### Finding the biaxial strain in the (0001) plane at which Zr3CoNi2Si3 (P3m1) reaches the wanted density

To see where the density of Zr3CoNi2Si3 (P3m1) comes to 5.986 g/cm³ within 0.006 g/cm³, I varied the biaxial strain in the (0001) plane and calculated each case with PET-MAD-S 1.6 in UPET 0.3.1. Of all the settings, only -3, -2, -1 and 0 % are open to me for runs.

The first calculation was at 0 %. It came out at 5.949 g/cm³.

The last result was too low, and since stretching a crystal usually lowers its density, -1 % was the sensible next setting. That run gave 5.988 g/cm³. This meets the target of 5.986 g/cm³ within the tolerance, and I ended the search after two runs.